# Screening of crystals that contain yttrium for a set bulk modulus

The aim is to find, among 12 crystals that contain yttrium, one with a bulk modulus of 76.01 GPa, within 6.00 GPa. Candidates are calculated one at a time with r2SCAN in the unnamed code. Each candidate's mean nearest-neighbour distance, known from earlier calculations, is given in the following table.

| candidate | mean nearest-neighbour distance (Å) |
|---|---|
| YB2C2 (P4/mbm) | 1.7522 |
| Y3Sc2InAs6 (P3m1) | 2.8208 |
| LaYNb2O8 (C2) | 1.9631 |
| YAl2N3 (P-3m1) | 2.1412 |
| YMg (P-6m2) | 3.3345 |
| Y4Bi3Sb (Pm-3m) | 3.1462 |
| YAlO3 (cubic perovskite) | 1.9932 |
| YP (rock salt) | 2.8415 |
| LuYAl2O6 (Imm2) | 1.9486 |
| Y2InN3 (P-3m1) | 2.3978 |
| YSn3 (Cu3Au type) | 3.3205 |
| LuYCu2 (Heusler) | 2.9571 |

For crystals that contain yttrium, earlier results indicate that the bulk modulus is mostly lower where the mean nearest-neighbour distance is larger, which informs the choice of candidate.

Starting with YB2C2, the bulk modulus comes out as 183.65 GPa. Too high. Next comes Y3Sc2InAs6, whose mean nearest-neighbour distance is larger at 2.8208 Å, and it gives 83.08 GPa. Drawing a straight line through the last two results points to a mean nearest-neighbour distance of about 2.8959 Å. YP, with 2.8415 Å, is nearest among those left and gives 90.02 GPa. Against the rule of thumb, YP lies further from the target, which shows that mean nearest-neighbour distance alone does not decide. The search continues. Since the result is too high, LuYCu2 is chosen for its larger mean nearest-neighbour distance (2.9571 Å). It gives 79.91 GPa. Here the result falls within the tolerance, identifying this crystal as the one looked for.